Sought: the strain along [11-20] under uniaxial stress at which the density of Si3GeSnC3 (P3m1) reaches 4.482 g/cm³, within 0.004 g/cm³. This is answered by calculations with PBE in VASP. No settings other than -1.6, -0.8, 0, +0.8 and +1.6 % are available for runs.

The first run is made at 0 %. Result: 4.526 g/cm³.
The value so far is too high. Since stretching a crystal usually lowers its density, +0.8 % was run next. It gave 4.504 g/cm³.
A linear estimate from the last two runs puts the target near +1.60 %. The closest setting available is +1.6 %, which gives 4.482 g/cm³.
The target is reached within the tolerance, and the search is stopped.